I looked for the pressure at which the band gap of ScGaS3 (P3m1) hits 1.345 eV (tolerance 0.006 eV), using PBE+D3(BJ) in GPAW 26.7.0. Runs are only available at 0, 0.5, 1 and 1.5 GPa.

I started at 0 GPa and got 1.267 eV.

The value from the first run, at the edge of the available settings, is too low. That leaves one direction only, and 1 GPa gives 1.333 eV.

Right direction, but not far enough, so next is 1.5 GPa: 1.364 eV.

The target of 1.345 eV lies between the results for 1 GPa and 1.5 GPa, which are adjacent settings, yet neither is within the tolerance. 1 GPa comes closest at 1.333 eV. Linear interpolation puts the crossing near 1.19 GPa.